The search concerns BN (P-6m2) and asks which biaxial strain in the (0001) plane brings its in-plane stress to 29.767 GPa, within 3.000 GPa. The answer is obtained from rev-vdW-DF2 calculations in VASP. Calculations are available only at -3, -1.5, +1.5 and +3 %.

Initially, a run is made at -1.5 %. It returns -17.613 GPa. More stretching needs more tensile stress, as is known. As the value so far is too low, the search continues with +1.5 %, which produces 15.191 GPa. The last two results, joined by a straight line, point to about +2.8 %. The nearest available setting is used, at +3 %, and gives 28.285 GPa. With this result inside the tolerance, the search is complete after three runs.